We have 9 films that contain hafnium. We want one with a surface energy of 1.58 J/m², give or take 0.04 J/m². Each candidate is calculated separately with r2SCAN in GPAW.

Earlier calculations give the mean nearest-neighbour distance of each candidate. The table below lists these values.

| candidate | crystal structure | film | mean nearest-neighbour distance (Å) |
|---|---|---|---|
| HfReSi(10-10) | P-62m | 6.0 Å | 2.5483 |
| Hf3Si2(100) | P4/mbm | 10.5 Å | 2.6101 |
| HfSe(11-20) | WC type | 8.7 Å | 2.6726 |
| HfO2(110) | P4_2/mnm | 10.4 Å | 2.0208 |
| HfC(0001) | P6_3/mmc | 7.0 Å | 2.2196 |
| HfSiSe(100) | P4/nmm | 9.0 Å | 2.6472 |
| HfSiC2(11-20) | P3m1 | 6.7 Å | 1.9042 |
| HfGeO4(10-10) | P6_3mc | 5.2 Å | 1.7740 |
| Hf2Ge(101) | I4/mcm | 6.1 Å | 2.7455 |

For films that contain hafnium, a larger mean nearest-neighbour distance mostly goes with a higher surface energy. Earlier results show this. It helps us pick the next candidate.

Our first choice is HfSiSe(100). For it we obtain 1.70 J/m². The result is above what we want. We turn to HfReSi(10-10), which has a smaller mean nearest-neighbour distance of 2.5483 Å. Its calculation gives 2.95 J/m². This step did not help. The result for HfReSi(10-10) went the wrong way. The mean nearest-neighbour distance is only a rough guide. So we keep searching. To bring the value down we choose a smaller mean nearest-neighbour distance: HfGeO4(10-10) has 1.7740 Å and gives 1.23 J/m². By a straight line through the last two points, the target lies near 1.9316 Å in mean nearest-neighbour distance. HfSiC2(11-20) (1.9042 Å) is nearest and gives 1.57 J/m². Here we have found the crystal we were looking for. No more candidates need checking.